This search targets a volume per atom of 20.51 Å³ (within 0.05 Å³) for Al3AsP2 (P3m1), varying the biaxial strain in the (0001) plane. All runs use PBEsol in Quantum ESPRESSO. Runs can be performed at -3.6, -2.4, -1.2 and 0 %, but not at any intermediate setting.

Our first run is at 0 % and gives 21.22 Å³. The value we have is too high, and stretching a crystal usually gives it more volume. This places the next run at -1.2 %, which returns 20.86 Å³. A straight line through the last two runs reaches the target at about -2.4 %. The nearest available setting, -2.4 %, gives 20.49 Å³. The result falls within the tolerance, and no further runs are needed.